The question is: what pressure brings the lattice parameter a of SiGe (Cm) to 13.9202 Å, to within 0.0100 Å? The calculations use Tersoff in LAMMPS. The available settings are 0, 1, 2 and 3 GPa. Values between them cannot be run.

Run 1 is at 1 GPa and gives 14.0559 Å.
At this point the result is too high. It is known that pressure usually shortens the lattice parameters. Applying this, the next setting is 3 GPa, and the run gives 13.9242 Å.
No further runs are needed, because this value is within the tolerance. In total, the search took two runs.